Using rev-vdW-DF2 in CP2K, we look for the biaxial strain in the (001) plane at which CuBr (zinc blende) has a mean nearest-neighbour distance of 2.4658 Å, give or take 0.0007 Å. The workflow supports runs at 0, +1, +2 and +3 % and at no other settings.

Our first run is at 0 % and gives 2.4638 Å. So far the result is too low. We know that stretching a crystal usually moves its atoms apart, and that points the search toward +2 %. The run with +2 % gave 2.4708 Å.

From a straight line through the two latest points, the target should lie near +0.6 %. At +1 %, the nearest available setting, we get 2.4672 Å. The search ends without a match. Results for 0 % and +1 %, two neighbouring settings, fall on either side of 2.4658 Å, and neither is close enough. The nearest is +1 %, which gave 2.4672 Å. Interpolating linearly between them gives about +0.6 % for the target.